**Tuning the volume per atom of BN (zinc blende) by biaxial strain in the (001) plane**

Search for the biaxial strain in the (001) plane that brings the volume per atom of BN (zinc blende) to 5.913 Å³, within 0.007 Å³, using PBEsol calculations in Quantum ESPRESSO. Possible settings for the runs: -0.5, 0, +0.5 and +1 % only.

Began at 0 % and got 5.868 Å³. As the value is too low and stretching a crystal usually gives it more volume, the search moves to +1 %. This gives 5.958 Å³. A straight line through the last two runs reaches the target at about +0.50 %. Nearest available setting is +0.5 %, which gives 5.913 Å³. Result at +0.5 % is 5.913 Å³, which is within tolerance. Stopping here, three runs in all.